# Which of the crystals that contain lead has the volume per atom I need

Among 12 crystals that contain lead, I wanted one with a volume per atom of 12.18 Å³, to within 0.60 Å³. The volume per atom was calculated with LDA in VASP 6.6.1 for one candidate at a time.

Known mean atomic mass of the candidates:

<table>
<tr><th>candidate</th><th>structure</th><th>mean atomic mass (u)</th></tr>
<tr><td>MgZn4PbS6</td><td>R3m</td><td>57.1</td></tr>
<tr><td>Ge9Pb</td><td>Imm2</td><td>86.1</td></tr>
<tr><td>ZnPbTeSe</td><td>Pmm2</td><td>119.8</td></tr>
<tr><td>BaPbO3</td><td>cubic perovskite</td><td>78.5</td></tr>
<tr><td>V6SnPb</td><td>Pm-3</td><td>78.9</td></tr>
<tr><td>CdPbPF</td><td>P-6m2</td><td>92.4</td></tr>
<tr><td>RbLi2PbSe4</td><td>I4mm</td><td>77.8</td></tr>
<tr><td>Si5Ge2Pb5</td><td>P3m1</td><td>110.1</td></tr>
<tr><td>BaTi2PbO6</td><td>Fm-3m</td><td>53.6</td></tr>
<tr><td>SnPb2TeSe2</td><td>I4/mmm</td><td>136.4</td></tr>
<tr><td>Pb3TeSe2</td><td>P-3m1</td><td>151.2</td></tr>
<tr><td>TiSnPb2O6</td><td>P4mm</td><td>67.7</td></tr>
</table>

For crystals that contain lead, earlier results point to a pattern: a higher mean atomic mass usually comes with a larger volume per atom. That is what I went by here.

I started with RbLi2PbSe4, which gives 22.91 Å³. Since the result is above the target, I picked BaTi2PbO6, with a lower mean atomic mass of 53.6 u. Its result is 12.06 Å³. BaTi2PbO6, at 12.06 Å³, meets the target.